Biaxial strain in the (111) plane needed for a given volume per atom in Li2O (antifluorite)

The aim is to find the biaxial strain in the (111) plane at which Li2O (antifluorite) has a volume per atom of 8.43 Å³, within 0.02 Å³. Method: r2SCAN in GPAW. The search is limited to -1.6, -0.8, 0, +0.8 and +1.6 %, as runs at other settings are not possible.

First run: +0.8 %, result 8.33 Å³. So far the result is too low. Because stretching a crystal usually gives it more volume, the search moves to +1.6 %, which gives 8.42 Å³. This is within the tolerance of the target, so the search ends.